The aim is to find, among 10 crystals that contain zinc, one with a formation energy of -0.7813 eV/atom, to within 0.0400 eV/atom. The formation energy is calculated with r2SCAN in VASP 6.6.1, one candidate at a time. Below is the mean nearest-neighbour distance of each candidate, taken from earlier calculations.

```json
[
  {"candidate": "Mg3Zn3Se4S2", "structure": "Pmn2_1", "mean nearest-neighbour distance (Å)": 2.4299},
  {"candidate": "Sr2ZnAs2", "structure": "I4/mmm", "mean nearest-neighbour distance (Å)": 2.6102},
  {"candidate": "ZnCd3O4", "structure": "P-43m", "mean nearest-neighbour distance (Å)": 2.0671},
  {"candidate": "Zn2CdTe3", "structure": "C222_1", "mean nearest-neighbour distance (Å)": 2.6810},
  {"candidate": "Zn4SiGe3As8", "structure": "C2", "mean nearest-neighbour distance (Å)": 2.3955},
  {"candidate": "LuZnCuAs2", "structure": "P3m1", "mean nearest-neighbour distance (Å)": 2.5404},
  {"candidate": "La2Zn6Ge2Sn", "structure": "Amm2", "mean nearest-neighbour distance (Å)": 2.6719},
  {"candidate": "Zn6Al3GaO12", "structure": "Cm", "mean nearest-neighbour distance (Å)": 1.9275},
  {"candidate": "Zn3CuO4", "structure": "Cm", "mean nearest-neighbour distance (Å)": 1.9514},
  {"candidate": "ZnHg4Te5", "structure": "R3m", "mean nearest-neighbour distance (Å)": 2.7871}
]
```

Among crystals that contain zinc, a larger mean nearest-neighbour distance has mostly gone with a higher formation energy in earlier results. The choice follows this. Candidate one is Zn2CdTe3: -0.5585 eV/atom. As the value is above the target, LuZnCuAs2 is chosen next for its smaller mean nearest-neighbour distance of 2.5404 Å. It yields -0.7562 eV/atom. The search ends with this crystal, which meets the target after two runs.